Question: which biaxial strain in the (0001) plane brings the density of TiPBr (P3m1) to 4.27 g/cm³, within 0.01 g/cm³? We use PBE+D3(BJ) calculations in VASP to find out. Only the settings -1.5, -1, -0.5 and 0 % can be used for the runs.

The first run is at -1 %. It gives 4.31 g/cm³.

The current value is too high. Because stretching a crystal usually lowers its density, the next setting is -0.5 %. This run gives 4.27 g/cm³.

This is close enough to 4.27 g/cm³. We stop after two runs.